Question: which of 11 crystals that contain tantalum has a bulk modulus of 170.8 GPa, within 5.0 GPa? Method: PET-MAD-S 1.6 in UPET 0.3.1, one candidate per run.

Earlier calculations give the formation energy of each candidate. They are listed below.

| candidate | structure | formation energy (eV/atom) |
|---|---|---|
| Hf2Ta3C5 | C2/m | -0.9051 |
| HfTa2C3 | Cmmm | -0.8667 |
| TaAlRu | Amm2 | -0.4019 |
| Ta2WN3 | P-62m | -1.0250 |
| TaMoN2 | P-3m1 | -0.8013 |
| HfTaNbN3 | I4mm | -1.4075 |
| Hf2TaC3 | Immm | -1.0251 |
| Ta4Si3Ge | Pmmm | -0.1687 |
| Ta2GeSnC2 | P3m1 | 0.2962 |
| Ta2VCN2 | Amm2 | -0.9798 |
| TaAlC2 | R-3m | -0.2707 |

Within crystals that contain tantalum, the bulk modulus is mostly lower where the formation energy is higher. Earlier results show this trend. It guides which candidate comes next.

TaAlC2 is calculated first. It gives 252.3 GPa. Above the target. The search turns to Ta2GeSnC2, whose formation energy is 0.2962 eV/atom, a higher value. Its result is 141.1 GPa. This is too low. A crystal with a lower formation energy is next: Ta4Si3Ge, with -0.1687 eV/atom. It gives 172.1 GPa. This crystal is the match. The search took three runs.